Searching crystals that contain selenium for a target volume per atom

Among 15 crystals that contain selenium, we look for a volume per atom of 30.4 Å³ within 0.6 Å³, computing each candidate with PBE in SIESTA.

We start from the mean atomic mass, which is known for all candidates:

| candidate | structure | mean atomic mass (u) |
|---|---|---|
| Mg3Pb2SeS4 | Imm2 | 69 |
| Zn5SeS4 | Imm2 | 53 |
| Ca2SeSO6 | Pmn2_1 | 29 |
| MgSnSe2 | R-3m | 75 |
| GeBi2Te3Se | Imm2 | 136 |
| La2Se3 | P-3m1 | 103 |
| AlCuSe2 | R-3m | 62 |
| Zn8Te5Se2S | Pm | 84 |
| FeCo8Se4S4 | I4/mmm | 57 |
| Li3PSe2S2 | P-42m | 34 |
| MgAl2Se4 | spinel | 56 |
| Sn6SeS5 | C2/m | 79 |
| FeSeS | Pmn2_1 | 56 |
| ZnCdSe2 | P3m1 | 84 |
| RbYSeO | Pmm2 | 67 |

Among crystals that contain selenium, a higher mean atomic mass mostly goes with a larger volume per atom, according to earlier results. We use this to pick the next candidate.

The search opens with ZnCdSe2. Its volume per atom is 26.4 Å³. Too low. Next comes La2Se3, with a higher mean atomic mass of 103 u. We obtain 30.5 Å³. This crystal is the one the search looks for, and the search ends after two runs.